Finding a target minimum direct gap among crystals of four elements

Using PBE in VASP 6.6.1, we calculate the minimum direct gap of candidates from a set of 12 crystals of four elements, one at a time, until one lies within 0.10 eV of 3.19 eV. Here are the mean nearest-neighbour distances of the candidates, all from earlier calculations.

| candidate | mean nearest-neighbour distance (Å) |
|---|---|
| Sr2ScNbO6 (I4/m) | 2.1357 |
| RbPb2IO6 (Fm-3m) | 2.2017 |
| AlIn4AsP4 (Imm2) | 2.5382 |
| Mg2SiGeO6 (Cm) | 1.8293 |
| BeCd3SeS3 (P3m1) | 2.4357 |
| MgAl2SnO6 (R32) | 1.9284 |
| Cd3HgSe2S2 (Pmm2) | 2.6107 |
| Li16Sb2N8O (R-3) | 2.0188 |
| TiSiSn2O8 (C2/m) | 1.8948 |
| MgCd2SeS2 (Imm2) | 2.5440 |
| MgSc2N2F2 (F-43m) | 2.0596 |
| HfGe2SnO6 (P4/mmm) | 2.1965 |

We can use a trend from earlier results here. For crystals of four elements, those with a larger mean nearest-neighbour distance mostly have a smaller minimum direct gap.

We start with Li16Sb2N8O, which gives 2.41 eV.

Since the result is too low, the next candidate should have a smaller mean nearest-neighbour distance. We take Mg2SiGeO6 (1.8293 Å) and get 3.19 eV.

Its value is close enough to 3.19 eV, which makes it the crystal we wanted. The search took two runs.